At which pressure does the Fermi velocity of NiIrRu2 (P2/m) reach 4.19 ×10⁵ m/s, within 0.02 ×10⁵ m/s? We answer this with PBE calculations in Elk. All calculations start from structures relaxed beforehand with PBEsol. The settings you can choose from are 0, 5, 10 and 20 GPa, and nothing in between can be run.

Starting at 0 GPa, we obtain 3.89 ×10⁵ m/s.

With 5 GPa, the next run gives 3.97 ×10⁵ m/s. This is the only direction left, because the first run used the last setting at one end of the range and its value was too low.

A linear estimate based on the last two runs points to about 18.8 GPa. We take the nearest available setting, 20 GPa, which gives 4.20 ×10⁵ m/s.

The run at 20 GPa gives 4.20 ×10⁵ m/s and so meets the target. We needed three runs to get here.